# The biaxial strain in the (0001) plane at which SnSeS (P6_3mc) reaches a target band gap

We determine the biaxial strain in the (0001) plane at which SnSeS (P6_3mc) has a band gap of 0.381 eV. The tolerance is 0.010 eV. Calculations use LDA as implemented in CP2K. Calculations are available only at -0.8, 0, +0.8 and +1.6 %.

Our first run uses 0 % and returns 0.292 eV. This value is too low. One run does not show the direction, so we try +0.8 %. It gives 0.214 eV. We draw a straight line through the last two results. It reaches the target at about −0.91 %. At −0.8 %, the nearest option, we obtain 0.376 eV. The search is complete after three runs, as this result lies within the tolerance.